Among 15 films with (11-20) faces, an ionisation energy of 9.1 eV, within 0.1 eV, is sought. Each candidate is calculated in turn with PBEsol in VASP. Earlier calculations provide the band gap listed below for each candidate.

| candidate | crystal structure | film | band gap (eV) |
|---|---|---|---|
| Al2GaN3(11-20) | P-3m1 | 8.7 Å | 0.6 |
| AlGa2InSb4(11-20) | P3m1 | 4.4 Å | 1.3 |
| MgSnN2(11-20) | R3m | 6.8 Å | 0.4 |
| GaP(11-20) | wurtzite | 11.5 Å | 1.4 |
| MgPbSeS(11-20) | R3m | 8.0 Å | 1.7 |
| LiAlO2(11-20) | R-3m | 5.6 Å | 3.5 |
| RbAsF6(11-20) | R-3 | 3.8 Å | 5.6 |
| Al3AsN2(11-20) | P3m1 | 4.9 Å | 0.4 |
| SiC(11-20) | wurtzite | 9.2 Å, H-capped | 2.7 |
| Pb5Se2S3(11-20) | R-3m | 4.2 Å | 1.6 |
| In5Sb2As3(11-20) | R3m | 8.9 Å | 0.7 |
| Hg2TeSe(11-20) | P3m1 | 8.9 Å | 0.8 |
| In2AsN(11-20) | R3m | 7.7 Å | 0.3 |
| GaAlN2(11-20) | – | 8 Å, Ga at the surface | 2.1 |
| CsClO3(11-20) | R3m | 9.5 Å | 5.3 |

Earlier results for films with (11-20) faces show that a larger band gap mostly goes with a higher ionisation energy. This guides the choice of candidates.

First candidate: GaAlN2(11-20). Its ionisation energy comes out as 5.8 eV.

The value lies below the target, so RbAsF6(11-20) is chosen for its larger band gap, 5.6 eV. It yields 9.2 eV.

After two runs, RbAsF6(11-20) meets the target with 9.2 eV.